## The share of Si replaced by Pb required for a target maximum zone-centre vibration frequency of Si3GeSnC3 (Pmm2)

Which share of Si replaced by Pb gives Si3GeSnC3 (Pmm2) a maximum zone-centre vibration frequency of 684.21 cm⁻¹, within 10.00 cm⁻¹? Runs with MACE-MPA-0 in MACE settle the question. Calculations are available only at the following settings: 0, 33.3, 66.7 and 100 %.

A first run is made at 66.7 %. It gives 577.91 cm⁻¹. The value is too low. With only one run the direction is unknown, so a second run follows at 100 %, giving 468.93 cm⁻¹.

By a linear estimate, the target lies at about 34 %. The next run uses the nearest available setting, 33.3 %, and gives 621.21 cm⁻¹. A linear estimate from the last two runs points to about 6 %. The closest setting available is 0 %, which gives 687.56 cm⁻¹. The value falls inside the tolerance around the target, 684.21 cm⁻¹, and the search ends.